The question here is which of 13 crystals of two elements has an effective hole mass of 3.944 mₑ, within 0.100 mₑ, with the effective hole mass calculated for one candidate at a time at the PBE level in VASP.

As a starting point, the band gap of every candidate is available from earlier calculations, and these values are given in the following table.

\begin{tabular}{lrr}
\hline
candidate & structure & band gap (eV) \\
\hline
Si2Ge & I-4m2 & 0.6 \\
SiGe & zinc blende & 0.6 \\
PbSe & P6\_3/mmc & 1.2 \\
CaO & rock salt & 3.6 \\
SiC11 & Cm & 2.0 \\
ZrO2 & C2/m & 4.4 \\
GaP & wurtzite & 1.3 \\
Co2O3 & R-3c & 0.5 \\
GaP & zinc blende & 1.6 \\
NaBr & CsCl type & 2.9 \\
RbO & Immm & 1.8 \\
BP & wurtzite & 1.1 \\
Si3N4 & P6\_3/m & 4.2 \\
\hline
\end{tabular}

Earlier results for crystals of two elements point to a common trend: where the band gap is larger, the effective hole mass is mostly larger as well. This relation guided the choice of candidates.

Beginning with GaP (zinc blende), one obtains an effective hole mass of 0.198 mₑ.

Because the last value is too low, ZrO2 is chosen next for its larger band gap of 4.4 eV, yielding 4.027 mₑ.

This value matches the target of 3.944 mₑ within the tolerance, so this crystal is the one sought.